**Adjustment of the band gap of Na4BrCl3 (Pm-3m) by biaxial strain in the (001) plane**

The following runs, performed with PBEsol in VASP, seek the biaxial strain in the (001) plane that brings the band gap of Na4BrCl3 (Pm-3m) to 4.571 eV, with a tolerance of 0.010 eV. Calculations are available only at the following settings: 0, +1.5, +3 and +4.5 %.

A first calculation at +1.5 % returns 4.649 eV. The value is too high, and one run alone does not indicate how the setting should change. A second calculation at +4.5 % yields 4.486 eV.

Linear estimation from the two latest results suggests a setting of about +2.9 %. The nearest one available, +3 %, returns 4.565 eV. This value meets the target of 4.571 eV within the tolerance, which concludes the search.

The table that follows gathers all of the runs described above, in their original order.

| strain (%) | band gap (eV) |
|---|---|
| 1.5 | 4.649 |
| 4.5 | 4.486 |
| 3 | 4.565 |